To find the uniaxial strain along z at which Sn (diamond) has a volume per atom of 37.49 Å³, within 0.10 Å³, a series of PBE calculations was run in the unnamed code. Runs can be performed at -2.32, 0, +1.82 and +3.85 %, and at no settings in between.

We start at 0 %, where the calculation yields 36.85 Å³. At this point the result is too low. It is known that stretching a crystal usually gives it more volume. This points the search toward +1.82 %, where the value is 37.52 Å³. This is within the tolerance of the target, so the search ends here.